## Selecting from crystals of four elements by maximum zone-centre phonon frequency without LO shift

Which of 11 crystals of four elements has a maximum zone-centre phonon frequency without LO shift of 385.9 cm⁻¹, within 20.0 cm⁻¹? We answer this one candidate at a time. Each calculation uses SevenNet-l3i5 in SevenNet 0.13.0. Earlier calculations give the mean nearest-neighbour distance of each candidate. The table lists these values.

```json
[
  {"candidate": "LiBeCuIr", "structure": "F-43m", "mean nearest-neighbour distance (Å)": 2.427},
  {"candidate": "Y6AlGaN8", "structure": "C2/m", "mean nearest-neighbour distance (Å)": 2.344},
  {"candidate": "TaNb5As2P4", "structure": "Imm2", "mean nearest-neighbour distance (Å)": 2.569},
  {"candidate": "Sc3AgAs2Se2", "structure": "P-4m2", "mean nearest-neighbour distance (Å)": 2.634},
  {"candidate": "MgZnCd2Te4", "structure": "P3m1", "mean nearest-neighbour distance (Å)": 2.789},
  {"candidate": "Ag2AuAsO4", "structure": "I-42m", "mean nearest-neighbour distance (Å)": 2.007},
  {"candidate": "Cs2TiI3Br3", "structure": "R3m", "mean nearest-neighbour distance (Å)": 2.948},
  {"candidate": "Ba2SrSn3O9", "structure": "P-3m1", "mean nearest-neighbour distance (Å)": 2.248},
  {"candidate": "Hf2Ti2CN3", "structure": "R-3m", "mean nearest-neighbour distance (Å)": 2.201},
  {"candidate": "LaTiAsO6", "structure": "P312", "mean nearest-neighbour distance (Å)": 1.943},
  {"candidate": "AlGa3In2Sb6", "structure": "Cm", "mean nearest-neighbour distance (Å)": 2.723}
]
```

Among crystals of four elements, a larger mean nearest-neighbour distance mostly goes with a lower maximum zone-centre phonon frequency without LO shift. Earlier results show this. We use it to pick the next candidate.

The search begins with LaTiAsO6. It gives 662.3 cm⁻¹. This is too high. So a crystal with a larger mean nearest-neighbour distance comes next. That is Y6AlGaN8, with a mean nearest-neighbour distance of 2.344 Å. It gives 587.3 cm⁻¹. Too high. The next candidate needs a larger mean nearest-neighbour distance. We take Sc3AgAs2Se2, at 2.634 Å. The result is 234.7 cm⁻¹. The linear estimate from the last two results is a mean nearest-neighbour distance of about 2.510 Å. The closest remaining candidate is TaNb5As2P4, with 2.569 Å. Its result is 344.0 cm⁻¹. A linear estimate asks for a mean nearest-neighbour distance of about 2.544 Å. Of the remaining crystals, LiBeCuIr is nearest, with 2.427 Å. This gives 568.1 cm⁻¹. The search ends without a match. The results so far and the search rule place the wanted crystal at a mean nearest-neighbour distance between 2.427 Å and 2.569 Å. None of the untried candidates lies in that range. The closest result is that of TaNb5As2P4, at 344.0 cm⁻¹.